The biaxial strain in the plane normal to [001] at which the width of the top valence band of Te (P3_121) attains 2.20 eV, to within 0.02 eV, is to be determined. For this purpose, calculations are carried out with r2SCAN using the unnamed plane-wave code. The settings open to calculation are restricted to -2.56, -2.35, 0, +0.61, +1.64 and +3.84 %.

The first run, at −2.56 %, gives 2.53 eV.

A value that is too high was obtained in the first run, which used the end point of the range of settings. The remaining settings all lie on one side of it, and −2.35 % is taken next. It gives 2.50 eV.

From a straight line through the two most recent results, the target is expected at about −0.25 %. At 0 %, the closest setting available, 2.25 eV is obtained.

A straight line through the last two runs reaches the target at about +0.47 %. The nearest available setting is +0.61 %, which gives 2.19 eV.

This value lies within the tolerance of the target, so the search is concluded after four runs.

The complete set of runs discussed above is given in the table that follows, arranged in the order of execution.

| strain (%) | top valence band width (eV) |
|---|---|
| −2.56 | 2.53 |
| −2.35 | 2.50 |
| 0 | 2.25 |
| 0.61 | 2.19 |